MgS (rock salt): band gap against biaxial strain in the (111) plane

Target: a band gap of 2.633 eV for MgS (rock salt), within 0.010 eV. The biaxial strain in the (111) plane is varied in PBE runs with FLEUR MaX-R8.1. Before these calculations, the crystal structures had been relaxed with PBEsol. Calculations can be done at 0, +0.75, +1.5 and +2.25 % and at no other settings.

At +0.75 %, the first run gives 2.722 eV. This is above the target. With a single run the direction is unclear, so 0 % is tried next: 2.817 eV. A straight line through the last two runs reaches the target at about +1.45 %. The nearest available setting, +1.5 %, gives 2.626 eV. This meets the target of 2.633 eV within tolerance, and no further runs are needed.